Finding a specified maximum atomic spin moment among films with (010) faces

Aim of this experiment: find, among 10 films with (010) faces, one with a maximum atomic spin moment of 0.508 μB (tolerance 0.100 μB). Method: PBE in the unnamed plane-wave code, one candidate after the other. The table below lists the mean nearest-neighbour distance of each candidate, known from earlier calculations.

| candidate | crystal structure | film | mean nearest-neighbour distance (Å) |
|---|---|---|---|
| Fe2CoNi(010) | Cm | 7.5 Å | 2.40 |
| CoNi2Pd(010) | C2/m | 7.8 Å | 2.44 |
| FeCoB2(010) | P2_1/m | 9.0 Å | 1.93 |
| Fe6CoCu(010) | – | 8 Å, Cu at the surface | 2.43 |
| Fe2CoPt(010) | Immm | 4.3 Å | 2.47 |
| FeNi(010) | Cmmm | 16.1 Å | 2.49 |
| CoAs(010) | Pnma | 5.2 Å | 2.27 |
| TiVO4(010) | Pmn2_1 | 3.7 Å | 1.82 |
| MnFe6Co(010) | – | 8 Å, Mn at the surface | 2.43 |
| VFeB2(010) | Amm2 | 7.5 Å | 1.95 |

The choice is guided by earlier results for films with (010) faces. In those, crystals with a larger mean nearest-neighbour distance mostly show a larger maximum atomic spin moment.

The first candidate is CoNi2Pd(010). Its maximum atomic spin moment comes out as 2.040 μB. Since we are above the target, we move to a smaller mean nearest-neighbour distance. VFeB2(010), at 1.95 Å, gives 1.699 μB. That is too high, so a crystal with a smaller mean nearest-neighbour distance is next: TiVO4(010), with a mean nearest-neighbour distance of 1.82 Å. It gives 0.550 μB. The search is complete: this is the crystal we were after, found after three runs.